The task is to find which of 13 crystals of space group Pnnm has a volume per atom of 14.812 Å³, within 0.700 Å³. We calculate the volume per atom for one candidate at a time with PBE in Quantum ESPRESSO 7.5. The table below lists the mean atomic mass of each candidate, which is already known.

| candidate | mean atomic mass (u) |
|---|---|
| CrB4 | 19 |
| La4S3N2 | 76 |
| FeS2 | 40 |
| Ag3Pd | 108 |
| RuP2 | 54 |
| CuAgSn2 | 102 |
| OsSb2 | 145 |
| AlHO2 | 15 |
| CaCl2 | 37 |
| TaMoN2 | 76 |
| ZrMoN2 | 54 |
| RuSb2 | 115 |
| CuPdSn2 | 102 |

Among crystals of space group Pnnm, a higher mean atomic mass mostly goes with a larger volume per atom, according to earlier results. That helps us decide which candidate to try. For OsSb2, the first crystal we try, the result is 22.058 Å³. We are above the target. The next crystal, CuAgSn2, has a lower mean atomic mass (102 u) and gives 21.547 Å³. Too high. We pick RuP2, whose mean atomic mass is lower at 54 u, and obtain 14.698 Å³. With this result, the crystal we were after has been found.